The target is a lattice parameter a of 8.661 Å for Cs4I3Br (Im-3m), with a tolerance of 0.040 Å. The pressure is varied, and each setting is calculated with PW91 in GPAW. Only the values 0, 1.5, 3 and 6 GPa can be sampled in the calculations.

A first run at 0 GPa yields 9.193 Å. The value so far is too high. We know that pressure usually shortens the lattice parameters. The next run therefore used 1.5 GPa. It gave 8.866 Å. A linear estimate from the last two runs puts the target near 2.4 GPa. The closest setting is 3 GPa. It gives 8.657 Å. The value is within the tolerance. No further runs are needed. The search took three runs.